Let me now determine at which shear strain between [100] and [010] the band gap of Ga4Te3Se (Pm) equals 1.19 eV to within 0.01 eV. I calculate it with MVS, running VASP. Before these calculations, the structures had been relaxed with another method, namely r2SCAN+D3(BJ). Keep in mind that the only settings I am able to compute are 0, +1.5, +3 and +4.5 %.

My first calculation is at 0 %. It gives 1.23 eV.

My first run used a setting at one end of the range, and the value came out too high. That leaves settings on one side only, so I try +1.5 % next, which gives 1.22 eV.

I have not gone far enough yet, although the direction is right. At +4.5 % I get 1.15 eV.

A linear estimate based on the last two runs points to about +2.8 %. At +3 %, the nearest available setting, the result is 1.19 eV.

This is near enough to 1.19 eV, and the search is finished.